At which biaxial strain in the (001) plane does the band gap of Ba2TiSnO6 (P4/mmm) reach 1.515 eV, within 0.020 eV? We answer this with PBE calculations in VASP 6.6.1. The available settings are 0, +1.5, +3 and +4.5 %. Runs at any other setting are not possible.

At +4.5 %, the first run gives 1.177 eV. The first run used the setting at one end of the range, and its result was too low. Only settings on one side remain. The next run uses +3 % and gives 1.338 eV. A straight line through the last two runs reaches the target at about +1.4 %. The nearest available setting is +1.5 %. It gives 1.507 eV. The result lies within the tolerance of the target value. We stop.